### Search over pressure for a set band gap of KLaHfTiO6 (F-43m)

The question is which pressure brings the band gap of KLaHfTiO6 (F-43m) to 2.458 eV, within 0.004 eV. Calculations with revPBE in SIESTA answer it. Structure relaxation used a different method: r2SCAN. The available settings are 0, 2, 4, 6 and 8 GPa. No others can be run.

At 2 GPa, the first result is 2.404 eV.
This undershoots the target. A second setting, 0 GPa, tests the direction. The result is 2.380 eV.
A straight line through the last two runs reaches the target near 6.5 GPa. The nearest available setting is 6 GPa. It gives 2.449 eV.
Right direction, too small a step. The next setting is 8 GPa. It yields 2.470 eV.
Settings 6 GPa and 8 GPa are neighbours. Their results enclose 2.458 eV. Neither is within the tolerance. The nearest result belongs to 6 GPa: 2.449 eV. A linear estimate gives about 6.9 GPa.